Goal: among 13 crystals that contain carbon, one with an elastic constant C33 of 191 GPa, within 20 GPa. I run PBE in CP2K 2026.2 on the candidates one after the other.

Earlier calculations give the following formation energies for the candidates:

| candidate | formation energy (eV/atom) |
|---|---|
| ZrTiC2 (P4/mmm) | −0.828 |
| TiSiC2 (R3m) | −0.110 |
| HfNbC2 (P4/mmm) | −0.839 |
| Ge3C (P3m1) | 0.587 |
| Ta2CS (R-3m) | −0.750 |
| K2PtC2 (P-3m1) | −0.144 |
| ScTaC2 (R-3m) | −0.783 |
| Ge2PbC3 (P3m1) | 0.912 |
| LiCSN (P6_3mc) | −0.387 |
| GePb2C (P3m1) | 1.013 |
| TaGaC2 (R3m) | 0.225 |
| Sn2PbC3 (P3m1) | 1.078 |
| Ge3C (R3m) | 0.561 |

Previous results for crystals that contain carbon link a higher formation energy with a lower elastic constant C33 in most cases, and I choose the next candidate with that in mind.

Candidate 1 is GePb2C. Result: 90 GPa.

Below target. Next candidate: Ge3C (R3m), formation energy 0.561 eV/atom, which is lower. It gives 201 GPa.

Good enough: this crystal meets the target, and it took two runs.